We look for the biaxial strain in the (001) plane at which SiC (zinc blende) has a mean nearest-neighbour distance of 1.858 Å. A difference of 0.002 Å is allowed. The runs use LDA in GPAW. The choice is limited to -2.4, -1.2, 0, +1.2 and +2.4 %. A run at a setting in between is not possible.

We start at +2.4 %. The result is 1.897 Å. From physics we know that stretching a crystal usually moves its atoms apart. The current value is too high, so we move to +1.2 %. The result is 1.887 Å.

A straight line through the last two runs reaches the target at about −2.3 %. The nearest available setting is −2.4 %. It gives 1.858 Å. This is close enough to 1.858 Å. The search ends after three runs.